Lattice parameter b across crystals of space group Ima2 that contain nitrogen

The question is which of 10 crystals of space group Ima2 that contain nitrogen has a lattice parameter b of 7.048 Å, within 0.060 Å. I calculated the lattice parameter b for one candidate at a time, with PET-MAD-S 1.6 in UPET 0.3.1. The mean atomic mass is already known for each candidate. Here it is:

| candidate | mean atomic mass (u) |
|---|---|
| B2PN | 16.65 |
| ZnGeN2 | 41.51 |
| ZnSiN2 | 30.37 |
| ZrSnN2 | 59.49 |
| ZrZnN2 | 46.15 |
| MgZrN2 | 35.89 |
| GaInN2 | 53.14 |
| AlIn3P2N2 | 57.68 |
| ZnSnN2 | 53.03 |
| RbYCdN2 | 62.96 |

Earlier results tell us something about crystals of space group Ima2 that contain nitrogen. When the mean atomic mass is higher, the lattice parameter b is mostly larger too. I relied on that. The first candidate is ZrSnN2. Its lattice parameter b comes out as 8.196 Å. The result is above the target. I moved to a crystal with a lower mean atomic mass, ZnGeN2 with 41.51 u. It comes out at 7.401 Å. The linear estimate from the last two results points to a mean atomic mass near 33.53 u. The closest remaining candidate is MgZrN2, with 35.89 u. Its result is 8.249 Å. The rule of thumb doesn't hold for MgZrN2. Its result moved away from the target, so mean atomic mass is not the whole story. We are above the target and therefore move to a lower mean atomic mass. For B2PN, at 16.65 u, we find 5.891 Å. From the last two runs, a linear estimate gives a mean atomic mass of roughly 26.09 u. ZnSiN2 has 30.37 u, the nearest of those left. The result is 7.047 Å. So this is the crystal that meets 7.048 Å.